For TaNbAl6 (C2/m), the pressure is sought at which the lattice parameter a equals 9.350 Å to within 0.007 Å. The calculations use MACE-MPA-0 in MACE 0.3.16. Runs may be made at 0, 2, 4 and 8 GPa. No other settings are possible.

The initial run at 4 GPa gives a value of 9.318 Å. As pressure usually shortens the lattice parameters, and the present result is too low, the setting 2 GPa lies on the appropriate side. Its run gives 9.354 Å. This is within the tolerance, and the search ends here. An interpolation between the runs places the exact target of 9.350 Å at about 2.22 GPa.